### Finding the share of Si replaced by Pb that gives Si3Ge3SnC (Amm2) a target formation energy

This page tracks a search for the share of Si replaced by Pb that brings the formation energy of Si3Ge3SnC (Amm2) to 0.476 eV/atom within 0.020 eV/atom, with each run done in VASP at the r2SCAN level. Runs are only possible at the following settings: 0, 33.3, 66.7 and 100 %.

Starting from 0 %, the result is 0.210 eV/atom.

Since the extreme setting we began with gave a value that was too low, the search could only proceed in one direction. Running 66.7 % next gave 0.467 eV/atom.

This meets the tolerance, and the search is finished.